Search for MgTi2O5 (Cmcm): at what pressure is the mean nearest-neighbour distance equal to 1.8786 Å, within 0.0010 Å? Each run is a PET-OMat-S calculation in UPET. Runs are available only at 0, 3, 6 and 9 GPa.

The first run is at 6 GPa. It gives 1.8860 Å. So far the value is too high. The search moves to 9 GPa because pressure usually brings the atoms closer together. Result: 1.8788 Å. This meets the target of 1.8786 Å. No further runs.